We want the uniaxial stress of PbTeO3 (P2_1/m) to be 0.88 GPa, give or take 0.10 GPa. The setting we change is the strain along [010] under uniaxial stress. Each run is a SevenNet-0 calculation in SevenNet. Only a fixed set of settings can be run: -2, -1, +1 and +2 %.

The first try is at -1 %, and it gives -0.60 GPa.

The last value was too low. Since more stretching needs more tensile stress, the right move is toward +2 %. The result there is 1.11 GPa.

Now we know the target lies between -1 % and +2 %. The next run is at +1 %. It gives 0.55 GPa.

The target of 0.88 GPa is bracketed by +1 % and +2 %, which are neighbouring settings. Both results still fall outside the tolerance. We report +2 % as the closest, with 1.11 GPa. If we draw a straight line between the two results, the target sits at about +1.6 %.